For MgI2 (R-3m), which biaxial strain in the (0001) plane gives a band gap of 2.96 eV, within 0.01 eV? Each run is an LDA calculation in Elk. Before these calculations, the structures were relaxed with PBE+D3(BJ). Only the following settings are available: -2.4, -1.6, -0.8 and 0 %.

The first run is at 0 %. It gives 3.07 eV. A value that is too high at an end setting leaves one direction open. The search takes that direction. -1.6 % gives 3.01 eV. By a linear estimate the target lies near -2.93 %. The nearest setting available is -2.4 %. Result: 2.96 eV. That meets the tolerance, and the search stops after three runs.